Finding the biaxial strain in the (010) plane at which the band gap of YTlSeO (Pmm2) is 0.53 eV, within 0.01 eV, took several PBEsol calculations in SIESTA 5.4.2, which I describe below. The geometries come from an earlier relaxation with PBE, not from these calculations. Runs are possible only at -0.8, 0, +0.8 and +1.6 %, so that is the set of settings to choose from.

I started at 0 % and got 0.41 eV. Since the result was too low and one point alone gives no direction, I added a run at +0.8 %, which came out at 0.47 eV. A straight line through the last two runs reaches the target at about +1.60 %, and the nearest setting available is +1.6 %, which gave 0.53 eV. Since this lies within the tolerance, the search was complete after three runs.